### Search over strain along [0001] under uniaxial stress for a chosen density of Cr3Mo3Si2 (R32)

The question for this entry: at which strain along [0001] under uniaxial stress does the density of Cr3Mo3Si2 (R32) reach 7.87 g/cm³, within 0.01 g/cm³? We answer it with PBE calculations in CP2K. Only -3, -1.5, 0, +1.5 and +3 % are available as settings for a run.

We start at 0 % and get 7.84 g/cm³. The value so far is too low. Since stretching a crystal usually lowers its density, the next setting to try is -3 %, which gives 7.93 g/cm³. Drawing a straight line through the last two points puts the target near -1.0 %. So we go to -1.5 %, which gives 7.89 g/cm³. Between the neighbouring settings -1.5 % and 0 % the result passes through 7.87 g/cm³, but neither run lands within the tolerance. The nearest is -1.5 % with 7.89 g/cm³. A straight line between the two results puts the crossing at about -0.9 %. No setting is found.